Ta2O5 (I4/mmm) and the pressure needed for a target minimum direct gap

To find where the minimum direct gap of Ta2O5 (I4/mmm) comes to 1.80 eV, within 0.01 eV, we vary the pressure and calculate each setting with PBEsol in GPAW 26.7.0. Only the settings 0, 5, 10 and 20 GPa are available for calculation.

The first run, at 0 GPa, gives 1.58 eV. The search starts at an extreme setting, and the value there is too low. That leaves only one direction to go. Setting 10 GPa comes next and yields 1.78 eV. Still short of the target, we push on to 20 GPa, which returns 1.80 eV. This result lies close enough to the target of 1.80 eV, and the search ends after three runs.